Share of Sr replaced by Ca required for a target lattice parameter a in BaSr3Sb2O (I4mm)

The question is which share of Sr replaced by Ca brings the lattice parameter a of BaSr3Sb2O (I4mm) to 4.94 Å, within 0.02 Å. Calculations with HSE06 in the unnamed plane-wave code answer it. Runs are available only at 0, 33.3, 66.7 and 100 %.

Starting at 100 %, the calculation gives 4.78 Å. The first run used the setting at one end of the range, and its value came out too low. That leaves only the settings on one side, so 33.3 % is tried next. It gives 4.97 Å. Since the target falls between the results at 33.3 % and 100 %, the next run is at 66.7 %. It gives 4.88 Å. No setting meets the tolerance. The target 4.94 Å lies between the results of the neighbouring settings 33.3 % and 66.7 %, but neither is close enough. The closest is 33.3 %, at 4.97 Å. Linear interpolation between the two reaches the target at about 44 %.

All runs described above are listed below in the order performed.

\begin{tabular}{lr}
\hline
share replaced (\%) & a (Å) \\
\hline
100 & 4.78 \\
33.3 & 4.97 \\
66.7 & 4.88 \\
\hline
\end{tabular}